At what pressure does Si3Sn2Pb2C3 (R3m) reach a mean nearest-neighbour distance of 2.2506 Å, within 0.0050 Å? Calculations with PBEsol in CP2K 2026.2 can answer that, as follows. Of all the settings one might want, only 0, 4, 8, 12 and 16 GPa can actually be computed.

The first run, at 0 GPa, gives 2.2860 Å.

So far the result is too high, and because pressure usually brings the atoms closer together, the search moves to 4 GPa. That run gives 2.2525 Å. That is within tolerance of the target, so the search stops here.